## Biaxial strain in the (001) plane needed to reach a target in-plane stress in Fe3CoNiPt (P4mm)

For Fe3CoNiPt (P4mm), the question is which biaxial strain in the (001) plane gives an in-plane stress of 0.840 GPa, within 0.200 GPa. Calculations with PBEsol, run in VASP 6.6.1, are used to answer it. The runs were limited to -1, -0.5, +0.5 and +1 %, and any answer has to be chosen from among these settings.

Run one is made at +1 %. It gives 1.519 GPa. The value so far is too high. Since more stretching needs more tensile stress, the next setting to try is +0.5 %, which gives 0.798 GPa. The run at +0.5 % gives 0.798 GPa, which meets the target. In total the search needed two runs. Exactly 0.840 GPa would lie at about +0.529 %, according to an interpolation between the runs.